Calculations with r2SCAN+rVV10 in VASP 6.6.1 are used to find the biaxial strain in the (0001) plane that gives PtSn3Se8 (P-3m1) an in-plane stress of 1.1 GPa, with a tolerance of 0.2 GPa. Runs are available at -1.6, -0.8, +0.8 and +1.6 % and at no intermediate or further settings.

At -0.8 %, the first calculation gives -1.2 GPa.

So far the result is too low. From physics, more stretching needs more tensile stress. Accordingly, +0.8 % was run next, and it gave 1.1 GPa. The result is within the tolerance, which ends the search. In total, two runs were needed.